A formation energy to order: picking from crystals of three elements

The search covers 10 crystals of three elements, looking for one with a formation energy of -0.46 eV/atom, within 0.10 eV/atom. Each candidate is calculated separately with PBE in VASP 6.6.1.

For each candidate, the table below gives its mean atomic mass, which is known beforehand.

```
candidate	structure	mean atomic mass (u)
Y3Co7B2	P6_3/mmc	58.41
Li6Br3N	Fm-3m	29.54
HfVO4	Cmmm	48.90
CoNi2Pd3	Fd-3m	82.60
LiY6In	P-6m2	81.90
B8PN7	Cm	13.47
Ca3CdF8	Pm-3m	32.05
CdSiO3	R32	37.70
Mg2AsF	R3m	35.63
TaVO4	I4_1md	49.31
```

Within crystals of three elements, earlier results link a higher mean atomic mass to a higher formation energy in most cases. That link steers the choice. The first candidate is TaVO4, with a formation energy of -2.62 eV/atom. The value is below the target, so the next choice is LiY6In, with a higher mean atomic mass of 81.90 u, and it gives -0.04 eV/atom. That is too high, so the next candidate should have a lower mean atomic mass: Y3Co7B2, at 58.41 u. It gives -0.34 eV/atom. Across three runs, the results and the guiding rule narrowed the likely mean atomic mass of the wanted crystal to between 49.31 u and 58.41 u. Yet the list of untried candidates holds none in that range. The search therefore closes with Y3Co7B2 as the closest result, at -0.34 eV/atom.